Finding a given Debye temperature among crystals of space group P6_3mc

The question is which of 12 crystals of space group P6_3mc has a Debye temperature of 219 K, within 20 K. The Debye temperature is calculated with PET-OMat-S in UPET, one candidate at a time. The mean nearest-neighbour distance for each candidate, from earlier calculations:

```
candidate  mean nearest-neighbour distance (Å)
NbNiGe                                   2.491
CrAlMoC                                  2.187
AlGaInN3                                 1.961
AlGaInAs3                                2.518
ScGa2N3                                  1.993
AlGaInSb3                                2.728
GePb3C2                                  2.409
TaAlMoC                                  2.302
CdPbSe2                                  2.753
ZnHgS2                                   2.418
AlGaInP3                                 2.413
ZrNiGe                                   2.519
```

The choice of candidates rests on earlier results for crystals of space group P6_3mc: those with a larger mean nearest-neighbour distance mostly have a lower Debye temperature. ZrNiGe comes first. The calculation gives 428 K. Too high. I moved to a larger mean nearest-neighbour distance with CdPbSe2 (2.753 Å), which gives 110 K. A straight line through the last two results puts the target at a mean nearest-neighbour distance of about 2.673 Å. Of those left, AlGaInSb3 comes nearest (2.728 Å), and it gives 225 K. This is the crystal in question. The search is finished after three runs.